The question was which strain along [100] under uniaxial stress gave MnB (Pnma) a volume per atom of 8.42 Å³, within 0.01 Å³. It was answered with calculations using PET-OMat-S in UPET. The workflow allowed runs at -1, 0, +1 and +2 % and at no other settings.

Starting at 0 %, the calculated value was 8.38 Å³. The current value was too low, and stretching a crystal usually gives it more volume. Accordingly, +2 % was chosen as the next setting. Its run gave 8.46 Å³. A straight line through the last two runs reached the target at about +1.0 %. The nearest setting available was +1 %, which gave 8.42 Å³. This value was accepted as within the tolerance, which ended the search.